We want the pressure at which the mean nearest-neighbour distance of Si3C (R3m) reaches 1.976 Å, within 0.003 Å, and we find it with r2SCAN calculations in the unnamed plane-wave code. The settings we can actually compute are 0, 5, 10 and 15 GPa, and that is the full list.

We begin with 0 GPa, which gives 2.024 Å.

Right now we are too high. Here the physics helps: pressure usually brings the atoms closer together. That points us to 10 GPa, which gives 1.977 Å.

That is within the tolerance, so we stop here after two runs.